Search among crystals of three elements for a set band gap

Goal: among 12 crystals of three elements, find one with a band gap of 2.27 eV (tolerance 0.10 eV). Each candidate is calculated separately in GPAW at the PBEsol+D3(BJ) level. Geometries come from an earlier relaxation with PBEsol.

Already available for all candidates is the mean atomic mass:

```
candidate  structure  mean atomic mass (u)
GeSn2Pb3        Imm2                 155.3
RbBiS2          R-3m                  89.6
Ge6Se7S5          P1                  63.8
In2Ge2O7       Fd-3m                  44.3
ZnBeS2          P3m1                  34.6
Bi2TeO2       I4/mmm                 115.5
CuAu3Sn4        C2/m                 141.2
MgZn2S3         P3m1                  41.9
AuSbO2          P3m1                  87.7
Zn3SbP          Pmm2                  69.8
AlInO3           R32                  38.0
LiInSe2        I-42d                  69.9
```

Guide for the choice: in earlier results for crystals of three elements, a higher mean atomic mass mostly comes with a smaller band gap.

First candidate: AlInO3, with a band gap of 2.48 eV. To bring the value down, In2Ge2O7 is chosen (mean atomic mass 44.3 u, higher). Result: 1.32 eV. The result lies below the target. The next candidate therefore has a lower mean atomic mass: MgZn2S3, at 41.9 u, which gives 2.23 eV. Match found. The search ends with this crystal.